**Screening crystals of space group P6_3/mmc that contain sulfur by mean nearest-neighbour distance**

Which of 10 crystals of space group P6_3/mmc that contain sulfur has a mean nearest-neighbour distance of 2.38 Å, within 0.01 Å? We calculate the mean nearest-neighbour distance for one candidate at a time, using rVV10 in the unnamed plane-wave code.

We already know the mean atomic mass for all candidates. The table shows these values.

```
candidate  mean atomic mass (u)
NbS2                         52
WS2                          83
AlS                          30
SnS2                         61
VS2                          38
PtS2                         86
GaS                          51
MoS2                         53
InS                          73
TiS2                         37
```

Earlier results for crystals of space group P6_3/mmc that contain sulfur show a trend. Those with a higher mean atomic mass mostly have a larger mean nearest-neighbour distance. I used this to choose the next candidate. The first candidate is MoS2. Its mean nearest-neighbour distance comes out as 2.44 Å. That value is too high. We move to a lower mean atomic mass and take VS2, whose mean atomic mass is 38 u. The result is 2.38 Å. This result is within the tolerance, so the search is over. This is the crystal we wanted.